We search 12 crystals that contain oxygen for an effective electron mass of 0.631 mₑ. The tolerance is 0.020 mₑ. Candidates are calculated one at a time with PBE in FLEUR. These calculations use structures that were relaxed with PBEsol. Previous calculations already give one property for each candidate. That property is the band gap. The table shows it.

```
candidate,band gap (eV)
Mg2Zn3CdO6 (R3),1.3
TiSnPb2O6 (Fm-3m),2.6
AlInO3 (R-3c),2.2
KLaTi2O6 (Fm-3m),1.8
Mg3Zn2O5 (R-3m),2.5
Mg2ZnCdO4 (P3m1),1.0
YTaO4 (P2/c),4.1
BaSb2O6 (P-31m),3.1
Li8PbO6 (R-3),2.6
ZnO (P4_2/mnm),0.8
Na2ScInO4 (P-3m1),1.3
MgIr2O4 (spinel),1.2
```

The trend holds within crystals that contain oxygen. Earlier results link a larger band gap to a larger effective electron mass in most cases. So the band gap guides the choice.

First candidate: Mg2Zn3CdO6, with an effective electron mass of 0.216 mₑ.

We are below the target. We pick a crystal with a larger band gap. That is AlInO3, with 2.2 eV, and it gives 0.282 mₑ.

The result is too low. BaSb2O6 has a larger band gap, namely 3.1 eV. It comes out at 0.438 mₑ.

Too low. The next choice is YTaO4, whose band gap is larger, at 4.1 eV. Its result is 1.721 mₑ.

The search ends here without a match. From the results so far and the rule that guided the search, the wanted crystal should have a band gap between 3.1 eV and 4.1 eV. None of the untried candidates has a band gap in that range. The closest result was that of BaSb2O6, at 0.438 mₑ.